The transverse strain of InSe (R3m) depends on the strain along [1-100] under uniaxial stress. Target: 0.49 %, tolerance 0.05 %. Each run is an HSE06+D3 calculation in VASP. The calculations cover -2, -1, +1 and +2 %. No other settings are available.

First run, at -1 %: 0.22 %. It is known that a crystal that is stretched in one direction usually shrinks across it. The value is too low, so -2 % is the next setting. It gives 0.51 %. That meets the target of 0.49 % within the tolerance. No further runs are needed. Between the runs, the interpolated setting for 0.49 % is about -1.93 %.